### Screening films that contain strontium for a target minimum direct gap

This search covers 10 films that contain strontium. The target minimum direct gap is 2.29 eV, within 0.10 eV. Candidates are calculated one after the other with PBE in GPAW.

Earlier calculations give the mean nearest-neighbour distance of each candidate. The table lists them.

| candidate | crystal structure | film | mean nearest-neighbour distance (Å) |
|---|---|---|---|
| NaSrP(10-10) | P-62m | 13.3 Å | 2.954 |
| Sr2ZrHfO6(001) | P2_1/c | 11.7 Å | 2.122 |
| Sr3Ca6BiSb2P3(110) | – | 9 Å, Sb at the surface | 2.920 |
| SrMgTeSe(11-20) | R3m | 6.5 Å | 2.748 |
| Sr2ZrTiO6(100) | I4/m | 8.5 Å | 2.060 |
| Sr2HfSnO6(100) | I4/m | 11.5 Å | 2.137 |
| SrF2(111) | – | 10 Å, F at the surface | 2.522 |
| SrTe(110) | rock salt | 7.1 Å | 3.304 |
| SrI2(001) | Pnma | 8.5 Å | 3.144 |
| SrO(001) | rock salt | 7.8 Å | 2.545 |

The choice uses a trend seen before in films that contain strontium. Crystals of this kind with a larger mean nearest-neighbour distance mostly have a smaller minimum direct gap.

The search starts with Sr2ZrTiO6(100). Result: 2.88 eV. Above the target. Next candidate: Sr2HfSnO6(100), with a larger mean nearest-neighbour distance of 2.137 Å. Result: 2.69 eV. The result is too high. Next is a crystal with a larger mean nearest-neighbour distance: SrF2(111), with 2.522 Å. It gives 6.38 eV. The result of SrF2(111) contradicts the rule of thumb. It lies further from the target. The mean nearest-neighbour distance is not the only factor. The search goes on. Since the value was above the target, SrTe(110) was tried next, with a larger mean nearest-neighbour distance of 3.304 Å. The result was 0.99 eV. A linear estimate places the target near a mean nearest-neighbour distance of 3.115 Å. The next candidate is SrI2(001) (3.144 Å), the closest of those remaining, with a result of 2.30 eV. This crystal is the one sought. The search ends.